Task: among 15 crystals that contain molybdenum, find one with a formation energy of −0.851 eV/atom, within 0.040 eV/atom. Method: LDA. Program: CP2K. One candidate per run. Table: mean nearest-neighbour distance for each candidate, from earlier calculations.

\begin{tabular}{lrr}
\hline
candidate & structure & mean nearest-neighbour distance (Å) \\
\hline
Mo2AsP & P-6m2 & 2.451 \\
Mo4Te2SeS5 & Cm & 2.446 \\
Ti2AlMo & Heusler & 2.694 \\
MoSbBr & P-6m2 & 2.698 \\
MoGeO4 & Cmmm & 1.880 \\
Zr2TiMoTe8 & P2/m & 2.768 \\
Mo3As2P & P-62c & 2.481 \\
TiMoTe2Se2 & Pm & 2.578 \\
Mo2TeSe3 & P-6m2 & 2.548 \\
Mo4Te3 & R-3m & 2.646 \\
MoAs & NiAs type & 2.523 \\
MoN & P6\_3/mmc & 2.140 \\
Mo2Te3Se & P-3m1 & 2.648 \\
Mo4TeSe2S5 & Pm & 2.433 \\
Mo4Se3 & R-3m & 2.501 \\
\hline
\end{tabular}

For crystals that contain molybdenum, earlier results link mean nearest-neighbour distance and formation energy. A larger mean nearest-neighbour distance mostly comes with a higher formation energy. The choice below follows this.

Run 1 is for Mo4Se3. It gives 0.094 eV/atom.

This is too high. The next choice is MoN, whose mean nearest-neighbour distance is smaller, at 2.140 Å. It gives −0.847 eV/atom.

The result is within the tolerance. This crystal is the answer. The search took two runs.